Which of 11 crystals of space group C222 has a Fermi velocity of 11.3 ×10⁵ m/s, within 0.3 ×10⁵ m/s? The Fermi velocity is calculated with r2SCAN in VASP, one candidate at a time. The table gives the mean nearest-neighbour distance of the candidates, known from earlier calculations.

```
candidate  mean nearest-neighbour distance (Å)
V2Cl                                    2.3883
Ti2SiGe                                 2.5247
InBSb2                                  2.5862
SiGePb2                                 2.8950
V2O                                     1.9910
V2H                                     1.7777
InPd2Ge                                 2.6166
InAlSb2                                 2.8785
SiGeSn2                                 2.7917
GaInSb2                                 2.9039
GaAlSb2                                 2.8127
```

For crystals of space group C222, earlier results link a larger mean nearest-neighbour distance to a higher Fermi velocity in most cases. The choice of the next candidate follows this trend. The first candidate is V2H, with a Fermi velocity of 3.5 ×10⁵ m/s. The result is too low. A crystal with a larger mean nearest-neighbour distance follows, Ti2SiGe at 2.5247 Å, and gives 3.8 ×10⁵ m/s. This is too low, so the next candidate has a larger mean nearest-neighbour distance: GaInSb2, at 2.9039 Å. It gives 11.2 ×10⁵ m/s. At 11.2 ×10⁵ m/s, GaInSb2 reaches the target of 11.3 ×10⁵ m/s, after three runs.